## Finding a crystal with a given ionisation energy among films that contain tellurium

Which of 13 films that contain tellurium has an ionisation energy of 4.5 eV, within 0.1 eV? To answer this, the ionisation energy of one candidate after another is calculated with PBEsol in Quantum ESPRESSO. For each candidate, the band gap has been computed before. The following table lists these values.

| candidate | crystal structure | film | band gap (eV) |
|---|---|---|---|
| ZnTe(110) | zinc blende | 8.6 Å | 1.86 |
| BaPbTe2(110) | – | 10 Å, Pb at the surface | 0.78 |
| Zn5Te3Se2(11-20) | R3m | 8.4 Å | 1.74 |
| Cd5TeSeS3(11-20) | R3m | 6.4 Å | 1.55 |
| In2TeC(11-20) | R3m | 7.9 Å | 0.69 |
| MgZnHgTe3(11-20) | P3m1 | 6.7 Å | 1.50 |
| Zn3Te2S(11-20) | P3m1 | 8.3 Å | 1.81 |
| TeO2(010) | P2_12_12_1 | 7.4 Å | 3.07 |
| GePb4Te4Se(11-20) | R3m | 8.8 Å | 0.75 |
| BaLiTeF(100) | P4/nmm | 4.5 Å | 2.21 |
| Cd3HgTe3Se(11-20) | R3m | 11.3 Å | 0.96 |
| InCuTeS(11-20) | R3m | 8.4 Å | 0.17 |
| NaLaTe2(10-10) | R-3m | 5.3 Å | 0.55 |

Earlier results for films that contain tellurium show that those with a larger band gap mostly have a higher ionisation energy. This trend guides the choice of the next candidate. Starting with MgZnHgTe3(11-20), we obtain 5.3 eV. To bring the value down toward the target, we move to a smaller band gap with NaLaTe2(10-10), whose band gap is 0.55 eV. Its result is 4.5 eV. That value is close enough to the target of 4.5 eV, so this crystal is the one sought.